Among 11 crystals that contain lutetium, I looked for one with a mean nearest-neighbour distance of 1.962 Å within 0.030 Å, calculating the mean nearest-neighbour distance with WC in SIESTA for one candidate at a time.

I list below the mean atomic mass of each candidate, which is known in advance.

```json
[
  {"candidate": "LuAuSn", "structure": "P6_3mc", "mean atomic mass (u)": 163.55},
  {"candidate": "NaLuTi2O6", "structure": "Amm2", "mean atomic mass (u)": 38.97},
  {"candidate": "LaLu2ScO6", "structure": "P3m1", "mean atomic mass (u)": 62.98},
  {"candidate": "LuS", "structure": "rock salt", "mean atomic mass (u)": 103.52},
  {"candidate": "LuCuS2", "structure": "P3m1", "mean atomic mass (u)": 75.66},
  {"candidate": "Li2LuCl5", "structure": "I4/m", "mean atomic mass (u)": 45.76},
  {"candidate": "LuYN2", "structure": "P4/mmm", "mean atomic mass (u)": 72.97},
  {"candidate": "Lu2In3Sn3", "structure": "Pmm2", "mean atomic mass (u)": 131.32},
  {"candidate": "Lu2Al3In3", "structure": "Pmm2", "mean atomic mass (u)": 96.92},
  {"candidate": "LuF3", "structure": "ReO3 type", "mean atomic mass (u)": 57.99},
  {"candidate": "LuN", "structure": "rock salt", "mean atomic mass (u)": 94.49}
]
```

Within crystals that contain lutetium, earlier calculations show that the mean nearest-neighbour distance mostly rises together with the mean atomic mass, such that a higher mean atomic mass means a larger mean nearest-neighbour distance. The search followed this trend.

1. The first candidate was LuF3, for which I obtained a mean nearest-neighbour distance of 2.133 Å.
2. The value exceeds the target. I therefore chose a candidate with a lower mean atomic mass, namely NaLuTi2O6 (38.97 u), and obtained 1.972 Å.

This crystal is therefore the one I was looking for.